**Selecting one of the crystals that contain tantalum by formation energy**

I looked among 10 crystals that contain tantalum for a formation energy of -1.7871 eV/atom, within 0.0700 eV/atom. The formation energy was calculated for one candidate after another, with PBEsol in VASP. The table below lists the mean nearest-neighbour distance of each candidate, taken from earlier calculations.

<table>
<tr><th>candidate</th><th>mean nearest-neighbour distance (Å)</th></tr>
<tr><td>TaReAs3 (Cm)</td><td>2.5256</td></tr>
<tr><td>TaSO (Cmmm)</td><td>2.1718</td></tr>
<tr><td>TiTa3 (R-3m)</td><td>2.8203</td></tr>
<tr><td>LuTaGe2O6 (P4/mmm)</td><td>2.1311</td></tr>
<tr><td>TaNb2C3 (Amm2)</td><td>2.2528</td></tr>
<tr><td>Ti2TaNi2PdGe3 (Amm2)</td><td>2.4516</td></tr>
<tr><td>Sr2LaTaO6 (Pmm2)</td><td>2.0951</td></tr>
<tr><td>TiTaAl2 (Amm2)</td><td>2.7955</td></tr>
<tr><td>TaW2N3 (I4/mmm)</td><td>2.1230</td></tr>
<tr><td>HfTiTaCo9 (P4mm)</td><td>2.5015</td></tr>
</table>

Among crystals that contain tantalum, earlier results show that those with a larger mean nearest-neighbour distance mostly have a higher formation energy. I used this to guide the choice.

1. For the first candidate, TaReAs3, the formation energy is -0.2484 eV/atom.
2. Since the result is too high, the next candidate has a smaller mean nearest-neighbour distance. I chose Sr2LaTaO6 (2.0951 Å), which gives -3.0351 eV/atom.
3. The linear estimate from the last two results is a mean nearest-neighbour distance of about 2.2879 Å. Among the remaining crystals, TaNb2C3 with 2.2528 Å is nearest, and its result is -0.2249 eV/atom.
4. A straight line through the last two results puts the target at a mean nearest-neighbour distance of about 2.1651 Å. Of the remaining candidates, TaSO comes nearest, at 2.1718 Å. It gives -1.7498 eV/atom.

I therefore take this crystal as the answer to the search, after four runs in total.